### Finding the biaxial strain in the (001) plane that gives Al2AsP (P-4m2) the wanted phonon-limited hole mobility at 300 K in the strained plane

For Al2AsP (P-4m2), we search for the biaxial strain in the (001) plane that gives a phonon-limited hole mobility at 300 K in the strained plane of 171.5 cm²/(V s), within 8.0 cm²/(V s). Each run uses PBEsol in Quantum ESPRESSO. Mobilities combine HSE06 bands (VASP) with GGA electron–phonon couplings (Quantum ESPRESSO). We can run the calculations only at 0, +1.5, +3 and +4.5 %.

We begin with 0 %, which gives 156.5 cm²/(V s). Our first run sits at an extreme setting, and its value comes out too low. Only settings on one side remain, so we try +1.5 % next, which gives 176.3 cm²/(V s). With 176.3 cm²/(V s) at +1.5 %, the search ends after two runs.